## Determination of the biaxial strain in the (100) plane required for a target mean nearest-neighbour distance in Ba2LaRuO6 (P-1)

The mean nearest-neighbour distance of Ba2LaRuO6 (P-1) was calculated with the unnamed plane-wave code at the PBEsol level for several values of the biaxial strain in the (100) plane, until a value of 2.1545 Å was reached within 0.0008 Å. The search is limited to the values -0.5, 0, +0.5 and +1 %, at which calculations can be performed.

The first calculation, performed at +0.5 %, yielded 2.1486 Å. The value obtained so far was too low. Since stretching a crystal usually moves its atoms apart, the search moved to +1 %, which gave 2.1540 Å. This result agrees with the target within the tolerance, so that no further runs were required.